The aim of this search is to find the biaxial strain in the (001) plane at which the mean nearest-neighbour distance of AlGa2InSb4 (Pmm2) reaches 2.675 Å, within 0.001 Å. Each run is a PET-OMAD-S calculation in UPET 0.3.1. The set of settings for which runs can be carried out is fixed to -2.4, -1.6, -0.8 and 0 %.

Starting at 0 %, the calculation returns 2.677 Å. A result that is too high can be corrected with a known relation, namely that stretching a crystal usually moves its atoms apart. Following it, the search continues at -1.6 %, which gives 2.664 Å. The target falls between the results for -1.6 % and 0 %, so a setting between them is chosen next: -0.8 %, which gives 2.670 Å. Since -0.8 % and 0 % are neighbours among the available settings and their results bracket 2.675 Å without either being within the tolerance, no setting satisfies the search. The best available is 0 %, at 2.677 Å. Linear interpolation gives about -0.23 % for the target.